The Young's modulus is to be calculated, candidate by candidate, for 11 crystals of four elements until one matches 47.7 GPa within 10.0 GPa. All runs use PET-MAD-S 1.6 in UPET 0.3.1.

The table lists the mean nearest-neighbour distance for every candidate, taken from previous calculations.

```
candidate	mean nearest-neighbour distance (Å)
AlGa3Bi3P (Pmm2)	2.6288
Ti3MoSi3Ge (Pmm2)	2.5612
Y3Sc3AlN7 (Cm)	2.2042
Al3GaSb3P (Cm)	2.5278
Mg2GeSnAs4 (I-4)	2.5119
Ga4Te2SeS3 (Cm)	2.3708
AlGaInN3 (Pmm2)	1.9478
HfVCN (R3m)	2.1504
HfWMoC2 (R3m)	2.1558
HfTi5CN5 (Cm)	2.1085
AlInCdTe4 (I-4)	2.6930
```

The choice of the next candidate follows a trend seen in earlier results for crystals of four elements: a larger mean nearest-neighbour distance mostly accompanies a lower Young's modulus.

The first candidate is Mg2GeSnAs4, with a Young's modulus of 65.2 GPa.

The value is too high. Next comes Ti3MoSi3Ge, with a larger mean nearest-neighbour distance of 2.5612 Å, giving 177.6 GPa.

The rule of thumb fails for Ti3MoSi3Ge, whose result moved away from the target. The mean nearest-neighbour distance alone does not decide the outcome. Since the value lies above the target, we choose AlInCdTe4, a crystal with a larger mean nearest-neighbour distance (2.6930 Å). It returns 40.2 GPa.

This crystal meets the target of 47.7 GPa within the tolerance, so the search stops here.